We look for the pressure that gives BN (R3m) a band gap of 4.170 eV, to within 0.010 eV, using r2SCAN-L in VASP. The structures come from an earlier relaxation with r2SCAN+rVV10, a different method from the one used here. The setup allows runs at 0, 1.5, 3 and 4.5 GPa and at no other settings.

At 3 GPa the calculation returns 4.192 eV. That is too high, and one run does not show which way to go. A second run at 1.5 GPa gives 4.248 eV. After a step the wrong way, we try the other side at 4.5 GPa, which gives 4.144 eV. The search ends here without a setting that fits. Results for 3 GPa and 4.5 GPa lie on either side of 4.170 eV, and neither is close enough. Of the two, 3 GPa is closest, giving 4.192 eV. Interpolating linearly between them gives about 3.7 GPa.